# Finding a crystal with a given band gap among crystals of three elements

Which of 10 crystals of three elements has a band gap of 1.108 eV, within 0.200 eV? We calculated the band gap with MS2 in GPAW 26.7.0, one candidate at a time. All structures were first relaxed with PBE.

The known mean atomic mass of every candidate is listed below.

```
candidate	structure	mean atomic mass (u)
TaNbN2	P4/mmm	75
LiInO	P4/mmm	46
AlPO4	P2_1	20
Si5Ge6Sn	P3m1	58
W2MoO9	P-3m1	51
ZnCd3Se4	P-43m	90
Ni2RuGe	Heusler	73
W2Si3Ge	Amm2	87
GaAlN2	P4/mmm	31
SrMgCl4	R-3m	42
```

The choice of candidates followed a trend from earlier results for crystals of three elements. In these, the band gap mostly falls as the mean atomic mass rises.

We began with TaNbN2, which gives 0.000 eV. The result falls short of the target. Si5Ge6Sn, with its lower mean atomic mass of 58 u, gives 0.158 eV. The value is too low. The next candidate, LiInO, has a lower mean atomic mass of 46 u and gives 0.000 eV. With LiInO, the value moved away from the target. The mean atomic mass is therefore not all that matters, and we continued the search. To raise the result, we chose GaAlN2, whose mean atomic mass is lower (31 u). This gives 1.205 eV. Its value matches 1.108 eV within the tolerance, so this crystal is the one we looked for.